# A search over pressure for a target lattice parameter c of Ge4TeSe3 (R3m)

We want to find the pressure at which the lattice parameter c of Ge4TeSe3 (R3m) reaches 10.10 Å, within 0.03 Å. To answer this, we run calculations with PBEsol in VASP. Our runs are limited to the settings 0, 2, 4 and 8 GPa.

We begin with a run at 8 GPa, which gives 9.50 Å. So far the result is too low. We know that pressure usually shortens the lattice parameters. This points to 2 GPa, which yields 9.87 Å. A straight line through the last two runs reaches the target at about -1.7 GPa. The nearest available setting is 0 GPa, which gives 10.08 Å. Since the value is within the tolerance, the search ends.